Using PBE+D3(BJ) in Quantum ESPRESSO 7.5, the ionisation energy is calculated candidate by candidate until one of the 10 films that contain tellurium comes within 0.030 eV of 5.426 eV. Before these calculations, the crystal structures had been relaxed with PBE. Earlier calculations give the band gap for every candidate, as listed here.

```
candidate	crystal structure	film	band gap (eV)
Zn2TeSe(11-20)	P3m1	4.2 Å	2.651
Hg3TeSeS(11-20)	P3m1	8.9 Å	0.662
Mg3Te2S(10-10)	–	12 Å, S at the surface	2.305
CdTe(11-20)	wurtzite	9.3 Å	1.567
Na2Ag4Te3(110)	–	8 Å, Ag at the surface	0.311
Mg3Te2Se(10-10)	–	12 Å, Se at the surface	2.357
MgTe(10-10)	–	12 Å, Te at the surface	2.429
ZnCdHgTe3(010)	Imm2	11.4 Å	0.893
Na2Li4Te3(110)	–	8 Å, Li at the surface	2.050
K4Na2Te3(110)	–	8 Å, K at the surface	1.778
```

Within films that contain tellurium, earlier results point to a higher ionisation energy for those with a larger band gap, in most cases. This serves as a guide in the search.

The search begins with Hg3TeSeS(11-20), which gives 5.275 eV. Since the value is below the target, a candidate with a larger band gap is chosen: ZnCdHgTe3(010), at 0.893 eV. Its result is 5.063 eV. Contrary to the rule of thumb, ZnCdHgTe3(010) took the value further from the target. Clearly band gap does not decide everything, and the search continues. With the result too low, CdTe(11-20) follows, having a larger band gap of 1.567 eV. It gives 5.420 eV. Here the search is complete. This is the crystal that matches 5.426 eV.